At which strain along [001] under uniaxial stress does the band gap of HfTiO4 (I-4m2) reach 2.208 eV within 0.006 eV? Determined by calculations with PBEsol in VASP 6.6.1. Calculations can be run at -1, 0, +1 and +2 % and at no other settings.

At 0 % the value is 2.252 eV.
The result is too high, but a single run does not give the direction. At +2 %: 2.334 eV.
By a straight line through the last two runs, the target lies at about -1.1 %. Run at -1 %, the nearest available: 2.211 eV.
That matches 2.208 eV within tolerance, and the search stops here, after three runs.